**Selection from films with (11-20) faces by electron affinity**

The search covers 12 films with (11-20) faces, with a target electron affinity of 3.7 eV and a tolerance of 0.1 eV. Calculations are made with HSE06@PBE in GPAW 26.7.0, one candidate at a time. The crystal structures were relaxed with PBE before these calculations.

From previous calculations, the band gap is available for each candidate. These values are given below.

\begin{tabular}{lrrr}
\hline
candidate & crystal structure & film & band gap (eV) \\
\hline
MgZnO2(11-20) & R3m & 4.9 Å & 3.7 \\
Ca2Zn2SeS3(11-20) & P3m1 & 6.3 Å & 3.4 \\
AlAuO2(11-20) & P6\_3/mmc & 7.3 Å & 1.6 \\
GaAlSb2(11-20) & R3m & 8.8 Å & 1.2 \\
BeTe(11-20) & wurtzite & 14.0 Å & 2.8 \\
GaAlP2(11-20) & R3m & 9.7 Å & 1.7 \\
Al2CS(11-20) & P3m1 & 6.9 Å & 2.4 \\
BaPbSeS(11-20) & R3m & 9.0 Å & 2.6 \\
InP(11-20) & wurtzite & 14.7 Å & 1.6 \\
SiGe3(11-20) & R3m & 8.0 Å, H-capped & 1.7 \\
Si3Sn(11-20) & R3m & 6.1 Å, H-capped & 2.1 \\
BN(11-20) & wurtzite & 8.9 Å & 5.3 \\
\hline
\end{tabular}

In choosing among the candidates, use is made of the observation that, for films with (11-20) faces, a larger band gap mostly goes with a smaller electron affinity. First, BaPbSeS(11-20) is calculated. Its electron affinity is 2.0 eV. Since the value is too low, GaAlSb2(11-20) is calculated next for its smaller band gap of 1.2 eV. The result is 3.7 eV. The crystal sought is thus identified after two runs.